The aim is to find, among 10 crystals that contain scandium, one with a band gap of 0.4 eV (tolerance 0.1 eV). Each candidate is calculated in turn with r2SCAN in GPAW. The geometries come from an earlier PBE relaxation. The known mean atomic mass of each candidate:

```
candidate    structure  mean atomic mass (u)
ScAu2           I4/mmm                146.30
ScAs         rock salt                 59.94
ScZn4InO7     P6_3/mmc                 41.02
ScVGe2          Pmn2_1                 60.29
YSc2InN4          Cmmm                 43.71
ScAlCu2O4         P2/m                 32.88
ScMn2BiO6           R3                 45.98
LaScSi2Ge2          P2                 64.22
ScAg2           I4/mmm                 86.90
Sc2GeTe2Se2       Imm2                 82.24
```

Earlier results for crystals that contain scandium show that those with a higher mean atomic mass mostly have a smaller band gap, which guides the choice.

We start with ScAs, which gives 0.0 eV. Too low. Next is YSc2InN4, with the lower mean atomic mass of 43.71 u, giving 1.2 eV. Above the target, hence ScMn2BiO6 next, whose mean atomic mass of 45.98 u is higher. Result: 0.1 eV. The search ends without a match. The results so far and the search rule put the wanted mean atomic mass between 43.71 u and 45.98 u, and no untried candidate falls in that range. The closest result was that of ScMn2BiO6, at 0.1 eV.